Among 16 crystals that contain indium, the aim was to find one whose density is 4.28 g/cm³, give or take 0.20 g/cm³. Each candidate was calculated in turn with PBEsol, using VASP. For guidance, the table below gives the known mean atomic mass of each candidate.

```
candidate       structure  mean atomic mass (u)
InAuTeS        I2_12_12_1                 117.9
Al7InSb4As2P2          Cm                  62.7
In4Sb3P              Pmm2                 106.9
Al2InPN2             P3m1                  38.0
In2Ni              I4/mcm                  96.1
InAuPd2              P3m1                 131.2
InAg2IN2            I-4m2                  80.9
InCl                 Cmcm                  75.1
InCd2              I4/mmm                 113.2
ScInCd3O6             R3m                  53.9
AlIn3Sb4             Pmmm                 107.3
AlIn               P4/mmm                  70.9
AlIn2As2P              Cm                  72.9
ScInNiO4             I4mm                  40.4
In8AsP7                R3                  75.6
In2GeTe4            I-4m2                 116.1
```

Earlier results for crystals that contain indium show that those with a higher mean atomic mass mostly have a higher density, and I used that to guide the choice.

The search began with InCl, giving 4.53 g/cm³. With the result too high, I turned to AlIn, which has a lower mean atomic mass (70.9 u), and obtained 5.55 g/cm³. The result for AlIn moved away from the target, against the rule of thumb, so the mean atomic mass is clearly not all that counts. Since the result is above the target, I picked ScInCd3O6, whose mean atomic mass is lower, at 53.9 u. It came out at 6.10 g/cm³. The value for ScInCd3O6 moved away from the target rather than towards it, a sign that the mean atomic mass alone doesn't decide things. Being above the target, this pointed towards a lower mean atomic mass, so I took Al2InPN2 next, with a mean atomic mass of 38.0 u, and got 4.15 g/cm³. So this is the crystal in question, and the search ended after four runs.